Target: a density of states near the Fermi level of 0.166 states/eV per atom, within 0.010 states/eV per atom. The candidates are 8 crystals that contain boron. Their density of states near the Fermi level is calculated one by one with r2SCAN in Quantum ESPRESSO 7.5. The structures used here come from an earlier relaxation with PBEsol. For all candidates, the mean atomic mass is known in advance. The values follow.

```
candidate  structure  mean atomic mass (u)
TiB2          P6/mmm                 23.16
OsB2        P6_3/mmc                 70.62
ReB2        P6_3/mmc                 69.28
FeNi3B2         Fmm2                 42.26
MnCoB4          Pmm2                 26.19
MoB2          P6/mmm                 39.19
RbB3C5          Amm2                 19.77
ScTaB2        Pmn2_1                 61.88
```

Among crystals that contain boron, a higher mean atomic mass mostly goes with a higher density of states near the Fermi level. Earlier results show this. The choice of candidate follows from it.

MnCoB4 is calculated first. Its density of states near the Fermi level is 0.241 states/eV per atom. This lies above the target. The search moves to a lower mean atomic mass. The candidate is RbB3C5 (19.77 u), and it gives 0.170 states/eV per atom. The match is found. The search ends here, after two runs.